The lattice parameter a of Ni3Sn4 (C2/m) is to be brought to 4.270 Å, within 0.005 Å, by choosing the share of Ni replaced by Pd. Each run is a MACE-MPA-0 calculation in MACE 0.3.16. The available settings are 0, 33.3, 66.7, 83.3 and 100 %. Runs cannot be performed anywhere else.

Starting at 0 %, the calculation gives 4.102 Å. Since the first run was already at an end of the range and came out too low, all remaining settings lie on one side. 66.7 % is next and gives 4.216 Å. Linearly, the target would lie at about 98 %. The closest setting available is 100 %. It gives 4.285 Å. The target lies between the results at 66.7 % and 100 %, so we try 83.3 %, in between. It gives 4.260 Å. The target of 4.270 Å falls between the results for 83.3 % and 100 %, which are adjacent settings, yet neither result is within the tolerance. We therefore report the closest, 83.3 %, at 4.260 Å. Linear interpolation between the two places the target at roughly 90 %.